### Formation energy as the selection criterion among crystals of space group R3m

The target was a formation energy of -1.768 eV/atom, within 0.050 eV/atom, among 10 crystals of space group R3m. Calculations used PBEsol in VASP 6.6.1, one candidate at a time.

The table below gives the known mean atomic mass of every candidate.

| candidate | mean atomic mass (u) |
|---|---|
| GeSb2Te3Se | 111.13 |
| MgAu2Sn2Pb | 143.81 |
| TiGeSn2O8 | 40.49 |
| Cu4GeP10 | 42.44 |
| In2BiSb | 140.09 |
| Ni2PdPt | 104.72 |
| Sn5Bi3 | 152.56 |
| CoNiSi2Ge2 | 53.18 |
| Ga5AsN4 | 47.96 |
| Y4GaN5 | 49.54 |

Earlier data on crystals of space group R3m linked a higher mean atomic mass with a higher formation energy in most cases. This relation, limited to crystals of space group R3m, directed the search.

The first candidate was GeSb2Te3Se, with a calculated formation energy of -0.021 eV/atom. Above target, so the search moved to a lower mean atomic mass: TiGeSn2O8 (40.49 u) gave -1.795 eV/atom. This crystal met the target, so the search stopped here.